For Sr3Nb2S7 (C2/m), we look for the pressure that brings the lattice parameter b to 6.7425 Å, within 0.0030 Å. Each setting is calculated with PET-MAD-S 1.6, using UPET. Possible runs are restricted to the settings 0, 0.5, 1, 1.5 and 2 GPa.

We start at 0 GPa and obtain 6.7976 Å.

So far the result is too high. From physics we know that pressure usually shortens the lattice parameters. Following that, the next run is at 0.5 GPa, which gives 6.7821 Å.

Drawing a straight line through the last two points puts the target near 1.78 GPa. We run at 2 GPa, the closest setting, and get 6.7408 Å.

That is close enough to the target 6.7425 Å, and the search ends after three runs.